Crystals that contain zinc: search for a crystal with the required band gap

This record covers a search among 11 crystals that contain zinc for a band gap of 2.429 eV within 0.100 eV. The band gap of each candidate was calculated individually, using r2SCAN in VASP 6.6.1. All calculations used structures previously relaxed at the PBE level.

Known values of the mean atomic mass for the candidates are tabulated below.

| candidate | mean atomic mass (u) |
|---|---|
| Mg2Zn3O5 (R-3m) | 32.47 |
| ZnGaAgAs2 (P2/m) | 78.56 |
| Ca2ZnBi2 (Ibam) | 112.70 |
| Zn7CdTe8 (R3m) | 99.43 |
| ZnH2SeO5 (C2/c) | 25.15 |
| ZnCdP2O7 (C2) | 31.98 |
| Cu2ZnSnS4 (Pmn2_1) | 54.93 |
| ZnCdPt2F12 (P-1) | 49.75 |
| MgZnO2 (Pmn2_1) | 30.42 |
| Ti2ZnCdSe2C2 (Pmm2) | 56.94 |
| ZnPbTeSe (R3m) | 119.79 |

The candidates were ordered using a trend found in earlier results for crystals that contain zinc: those with a higher mean atomic mass mostly had a smaller band gap. The search started with ZnH2SeO5, which gave 3.280 eV. To bring the value down, a higher mean atomic mass was needed. ZnCdPt2F12, at 49.75 u, was calculated and returned 2.486 eV. This crystal matched the requirement, and the search ended after two runs.